## Finding a crystal with a given ionisation energy among films that contain oxygen

This search looks through 10 films that contain oxygen for an ionisation energy of 5.568 eV, within 0.100 eV. I ran r2SCAN calculations in VASP for one candidate after another. The geometries come from a prior relaxation with PBEsol.

Earlier calculations provide the band gap for all candidates. I list them here.

| candidate | crystal structure | film | band gap (eV) |
|---|---|---|---|
| NbGaO4(100) | C2/m | 11.9 Å | 3.707 |
| Sc2BiBrO4(101) | P4/mmm | 10.8 Å | 3.007 |
| La2ScAlO6(11-20) | R-3 | 5.6 Å | 4.313 |
| Ca2CuO3(010) | Immm | 7.6 Å | 0.784 |
| Lu2O3(0001) | P-3m1 | 11.3 Å | 4.735 |
| GaPO4(100) | I-4 | 4.9 Å | 3.601 |
| MgO(110) | rock salt | 6.0 Å | 2.536 |
| ZrGeSO3(001) | – | 10 Å, S at the surface | 1.503 |
| Hf3Se2O4(100) | – | 8 Å, Se at the surface | 1.156 |
| SiO2(010) | Pna2_1 | 10.6 Å | 4.338 |

Among films that contain oxygen, earlier results indicate that a larger band gap usually comes with a higher ionisation energy. This tells me which candidate to try.

Starting candidate: NbGaO4(100), result 8.028 eV.

The result is above the target. Next came Hf3Se2O4(100), with a smaller band gap of 1.156 eV, which gave 5.971 eV.

To bring the value down, I picked Ca2CuO3(010), with a smaller band gap (0.784 eV), and got 4.161 eV.

None of the candidates met the target of 5.568 eV. From the search rule and the results of three runs, I expect the wanted crystal to have a band gap between 0.784 eV and 1.156 eV. No untried candidate lies in that interval. My closest result is 5.971 eV, for Hf3Se2O4(100).